# Finding the biaxial strain in the (001) plane that gives Cu2SnS3 (Cc) the wanted in-plane stress

Task: find the biaxial strain in the (001) plane at which the in-plane stress of Cu2SnS3 (Cc) reaches -3.6 GPa, within 0.3 GPa. Each trial is an r2SCAN calculation in GPAW. Runs can only be set up at the following settings: -2.4, -1.2, +1.2 and +2.4 %.

At +1.2 %, the first run gives 1.6 GPa. So far the result is too high, and it is known that more stretching needs more tensile stress. The search therefore continues with -1.2 % and obtains -1.7 GPa.

The last two runs, joined by a straight line, point to about -2.6 %. At -2.4 %, the nearest setting available, the result is -3.5 GPa. Since this is within the tolerance, no further runs are needed. In total the search took three runs.